I wanted to find the pressure at which MgZnO2 (P3m1) has a lattice parameter c of 5.14 Å (tolerance 0.04 Å), so I ran SIESTA with PW91 at several settings. Runs are possible only at 0, 4, 8 and 16 GPa.

I began with 16 GPa, which gave 4.20 Å. The last result was too low, and since pressure usually shortens the lattice parameters, 8 GPa was the sensible next setting. That run gave 4.99 Å. The direction was right but the step too small, so the next run was at 4 GPa, which gave 5.08 Å. A linear estimate from the two latest runs gives about 1.3 GPa. The nearest available setting is 0 GPa, and there the result was 5.17 Å. That falls within the tolerance, so I did not need further runs. It took four runs in all.